Among 9 crystals of space group P4/mmm, one with a maximum zone-centre phonon frequency without LO shift of 199 cm⁻¹ (tolerance 10 cm⁻¹) is sought. Each candidate is calculated in turn at the r2SCAN level in VASP.

Values of volume per atom for each candidate, from earlier calculations, are listed below.

| candidate | volume per atom (Å³) |
|---|---|
| CdPbSe2 | 26.316 |
| ZrHfN2 | 11.773 |
| CdSnSe2 | 24.935 |
| Ga2TeS | 21.744 |
| La2CuAg | 25.864 |
| CdGeSe2 | 22.640 |
| Al2CoRh | 12.301 |
| Ge2SeS | 20.935 |
| FePd | 13.703 |

For crystals of space group P4/mmm, earlier results indicate that a larger volume per atom mostly goes with a lower maximum zone-centre phonon frequency without LO shift. The next candidate is chosen on this basis. The first candidate is CdPbSe2. Its maximum zone-centre phonon frequency without LO shift comes out as 118 cm⁻¹. Too low. Moving to a smaller volume per atom, the next run is Ga2TeS (volume per atom 21.744 Å³), with a result of 193 cm⁻¹. The result matches the target, which identifies this crystal as the one sought and ends the search.